# Searching crystals that contain silicon for a target density of states at the Fermi level

Search over 8 crystals that contain silicon for a density of states at the Fermi level of 0.109 states/eV per atom within 0.020 states/eV per atom. Method: vdW-DF-cx in SIESTA 5.4.2, one candidate per run. Earlier calculations give the volume per atom of each candidate:

| candidate | structure | volume per atom (Å³) |
|---|---|---|
| CoNiSi | half-Heusler | 12.6 |
| MoSiC2 | P-4m2 | 11.9 |
| ZnSiAsP | R3m | 20.8 |
| NiIrSi | half-Heusler | 14.0 |
| AlSiPbH | P3m1 | 18.6 |
| NiPdSi | half-Heusler | 14.3 |
| WSiC2 | P-4m2 | 12.0 |
| NiPtSi | half-Heusler | 14.5 |

The choice is guided by earlier results for crystals that contain silicon: a larger volume per atom mostly means a lower density of states at the Fermi level. The first run, for NiIrSi, gives 0.787 states/eV per atom. Above the target, so a larger volume per atom is needed: AlSiPbH, at 18.6 Å³, gives 0.117 states/eV per atom. This matches 0.109 states/eV per atom within the tolerance, so this crystal is the one looked for.